# Finding a crystal with a target mean nearest-neighbour distance among crystals that contain indium

Among 10 crystals that contain indium, we search for one with a mean nearest-neighbour distance of 2.54 Å, within 0.04 Å, calculating each candidate in turn with PET-OMAD-S in UPET 0.3.1. The search can draw on the mean atomic mass, known for all candidates and listed below.

| candidate | mean atomic mass (u) |
|---|---|
| LiIn3As2Se2 (P-4m2) | 82.40 |
| AlGaInBiSb4 (Ama2) | 113.44 |
| AlInBN3 (P3m1) | 32.44 |
| Zn3AlInO6 (R3m) | 39.45 |
| Sc2Al2InN5 (C2/m) | 32.87 |
| InPO4 (Pnma) | 34.96 |
| Sc3AlInN5 (Cm) | 34.67 |
| AlGaIn2Sb2As2 (Pm) | 89.96 |
| AlInBAs3 (Imm2) | 62.90 |
| In3AgSb2Se2 (P-4m2) | 106.72 |

Earlier data on crystals that contain indium suggest that the mean atomic mass and the mean nearest-neighbour distance rise together: a higher mean atomic mass mostly comes with a larger mean nearest-neighbour distance. The choice of candidates follows this.

The search starts with AlGaInBiSb4. Its mean nearest-neighbour distance is 2.74 Å.

Since the value lies above the target, we choose AlGaIn2Sb2As2 for its lower mean atomic mass, 89.96 u. Its result is 2.55 Å.

The result meets the target of 2.54 Å, so this crystal is the answer.